### Search among crystals that contain selenium for a target effective hole mass

Target: an effective hole mass of 0.96 mₑ, within 0.05 mₑ. Candidates: 13 crystals that contain selenium. Method: LDA in GPAW with local orbitals, one candidate per run. The structures used here come from a prior relaxation with r2SCAN+rVV10.

From earlier calculations, the band gap is known for each candidate. The values are:

```json
[
  {"candidate": "Sn4Te2SeS (Pm)", "band gap (eV)": 0.310},
  {"candidate": "Ge2TeSe (Pmc2_1)", "band gap (eV)": 0.549},
  {"candidate": "Ge2SeS (Pmc2_1)", "band gap (eV)": 0.921},
  {"candidate": "Ge4Se3S (Pm)", "band gap (eV)": 0.871},
  {"candidate": "Ge8Te3Se4S (Pm)", "band gap (eV)": 0.653},
  {"candidate": "Pb4TeSe2S (Pm)", "band gap (eV)": 0.364},
  {"candidate": "Ge5Sn3Se8 (Cm)", "band gap (eV)": 0.683},
  {"candidate": "Ge2Bi2Se5 (P-3m1)", "band gap (eV)": 0.370},
  {"candidate": "GeSn3Se4 (Cmc2_1)", "band gap (eV)": 0.665},
  {"candidate": "Ge4Te3Se (Pm)", "band gap (eV)": 0.331},
  {"candidate": "GeSe (Pnma)", "band gap (eV)": 0.779},
  {"candidate": "Sn2SeS (Pmc2_1)", "band gap (eV)": 0.573},
  {"candidate": "SnPbSeS (Amm2)", "band gap (eV)": 0.482}
]
```

For crystals that contain selenium, earlier results link a larger band gap to a larger effective hole mass in most cases. Candidates are chosen with this in mind.

1. First, GeSn3Se4 is calculated. Result: 0.36 mₑ.
2. Too low. A crystal with a larger band gap is chosen, Ge2SeS (0.921 eV), and gives 1.37 mₑ.
3. A straight line through the two latest results gives a band gap of about 0.817 eV. GeSe comes nearest with 0.779 eV, and its result is 1.32 mₑ.
4. Since the value is above the target, the search moves to a smaller band gap. Ge5Sn3Se8, at 0.683 eV, yields 0.43 mₑ.

Total: four runs. Expected band gap of the wanted crystal, from the data and the guiding rule: 0.683 eV to 0.779 eV. No untried candidate lies within these bounds, so the search closes here. The closest result was that of GeSe, with 1.32 mₑ.